Using PBEsol in Quantum ESPRESSO, we look for the pressure that brings the volume per atom of SrCaTi2O6 (I-42m) to 11.03 Å³, with a tolerance of 0.02 Å³. The available settings are limited to 0, 2, 4 and 6 GPa.

Our first try is at 0 GPa, which gives 11.37 Å³.
Our current value is too high, and pressure lowers the volume per atom. The search therefore moves to 4 GPa, which gives 11.13 Å³.
The last two runs, joined by a straight line, put the target at roughly 5.7 GPa. At 6 GPa, the closest setting to that, the result is 11.02 Å³.
That is within the tolerance, so the search ends here.